# Looking through crystals of space group Pmma for a given Debye temperature

We search 10 crystals of space group Pmma for a Debye temperature of 323 K, within 8 K, calculating one candidate at a time with PBEsol in VASP. We know the volume per atom of every candidate from earlier calculations. The table shows them.

```
candidate	volume per atom (Å³)
CdAu	18.243
VPt	13.774
NbPt	15.870
PtRe	14.603
ScInN2	13.926
SiGe	21.277
GeSn	28.605
IrMo	14.538
TaPt	15.943
ZnCdSnO4	12.886
```

For crystals of space group Pmma, earlier results tell us something useful: when the volume per atom is larger, the Debye temperature is mostly lower. So we let the volume per atom steer the search.

1. We try NbPt first and find 376 K.
2. Too high. We move to a larger volume per atom and take CdAu, whose volume per atom is 18.243 Å³. It gives 162 K.
3. The linear estimate from our last two results points to a volume per atom of about 16.458 Å³. We take TaPt, nearest at 15.943 Å³, and get 328 K.

This crystal meets 323 K, and we need to look no further.